Among 10 crystals of two elements, one with a Debye temperature of 398.9 K, within 20.0 K, is sought. The Debye temperature is calculated for one candidate at a time at the vdW-DF-cx level with SIESTA.

Below, the candidates are given with the volume per atom known from earlier calculations.

| candidate | structure | volume per atom (Å³) |
|---|---|---|
| TiO2 | rutile | 10.448 |
| ZnO | zinc blende | 12.067 |
| YPt3 | Cu3Au type | 16.935 |
| Cd6Mo | Fm-3m | 21.023 |
| ZnS | P6_3mc | 19.431 |
| NaF | rock salt | 13.081 |
| SiC | zinc blende | 10.575 |
| VGa | P4/mmm | 13.773 |
| NbMo2 | Fmmm | 16.119 |
| YPb3 | Cu3Au type | 28.312 |

Earlier results for crystals of two elements show that a larger volume per atom mostly goes with a lower Debye temperature, and this trend is used to guide the choice of candidates. NaF is calculated first and gives 466.8 K. Since this result is too high, a crystal with a larger volume per atom is selected next: VGa, with 13.773 Å³, which gives 399.7 K. With this value, the target of 398.9 K is reached, and this crystal was taken as the answer after two runs.